**Which of the crystals that contain zinc has the wanted shear modulus**

Using PET-MAD-S 1.6 in UPET, we calculate the shear modulus of 9 crystals that contain zinc one at a time until one reaches 54.0 GPa, within 0.5 GPa.

From earlier calculations, the volume per atom of each candidate is already known, and the values are listed below.

```
candidate     structure  volume per atom (Å³)
Mg3Zn3Se5S           Cm                  23.9
Na2MgZnAs2        P-4m2                  21.2
SrZn2Ga2           Imm2                  20.1
Zn2Cd2TeSe3        Pmm2                  27.1
Mg3Zn4InPt4        Pmm2                  16.3
Zn4CdSeS4           R3m                  21.3
Zn2CdHgS4            Cm                  22.5
Zn4HgSe2S3           Cm                  22.0
ZnCu2SnSe2S2         C2                  21.5
```

Since earlier results for crystals that contain zinc show that a larger volume per atom mostly comes with a lower shear modulus, we choose the next candidate with this in mind. Beginning with SrZn2Ga2, we find a shear modulus of 33.7 GPa. As this falls short, the next choice is Mg3Zn4InPt4, whose volume per atom of 16.3 Å³ is smaller, and its result is 54.3 GPa. The search is thus finished after two runs, since this crystal is the one we set out to find.